The aim here is to find the biaxial strain in the (001) plane at which the maximum zone-centre phonon frequency without LO shift of Ca2VN3 (C2/c) reaches 914.10 cm⁻¹ within 0.90 cm⁻¹, using PBEsol calculations in the unnamed code. Runs are available at 0, +0.75, +1.5 and +2.25 % and at no other settings, which means the setting in question can only be one of these.

The initial run is made at +1.5 % and gives 919.70 cm⁻¹. Since the value is too high and one run cannot indicate the direction, a second calculation is carried out at 0 %, with a result of 932.73 cm⁻¹. A linear estimate from the last two results places the target near +2.14 %. The closest setting available is +2.25 %, where the value is 914.12 cm⁻¹. That is close enough to 914.10 cm⁻¹ to fall within the tolerance, and no further runs were needed.